Which of 12 crystals of three elements has a maximum zone-centre phonon frequency without LO shift of 337.3 cm⁻¹, within 20.0 cm⁻¹? The maximum zone-centre phonon frequency without LO shift is calculated for one candidate at a time with PBEsol in VASP. The table below lists the volume per atom of each candidate, taken from earlier calculations.

| candidate | structure | volume per atom (Å³) |
|---|---|---|
| Hf2AlSi2 | Immm | 16.41 |
| Al3CoCu | P3m1 | 13.84 |
| Hf3C2N | C2/m | 11.93 |
| ZrSi4C5 | I-4 | 11.36 |
| LuCuS2 | P3m1 | 18.78 |
| GaIn3O6 | R3 | 11.94 |
| BaTa2O6 | Pbam | 13.80 |
| NaSbS2 | R-3m | 22.38 |
| In3Ni2Ag | Cmmm | 18.37 |
| Sc2TeO2 | I4/mmm | 15.85 |
| MgAuP | P4/nmm | 17.58 |
| Hf2CN4 | P-3m1 | 12.05 |

For crystals of three elements, earlier results point to a trend: a larger volume per atom mostly comes with a lower maximum zone-centre phonon frequency without LO shift. The choice of candidates follows it.

First comes In3Ni2Ag, whose maximum zone-centre phonon frequency without LO shift comes out as 235.6 cm⁻¹. With the value below the target, MgAuP is tried next for its smaller volume per atom of 17.58 Å³. The result is 338.4 cm⁻¹. This is the crystal that was looked for, and the search ends here.